# In2O3 (Pbcn): the biaxial strain in the (100) plane that gives a chosen band gap

Goal: the biaxial strain in the (100) plane at which the band gap of In2O3 (Pbcn) reaches 0.77 eV, within 0.01 eV. Calculations use PBE in VASP 6.6.1. The available settings are -1.5, -1, -0.5 and 0 %. No others can be run.

The first run is at 0 %. It gives 0.74 eV. Run one was at an extreme setting. The value was below the target. Only one direction is left to search. -0.5 % was tried next. Result: 0.77 eV. The value is within the tolerance. The target was 0.77 eV. Runs made: two runs.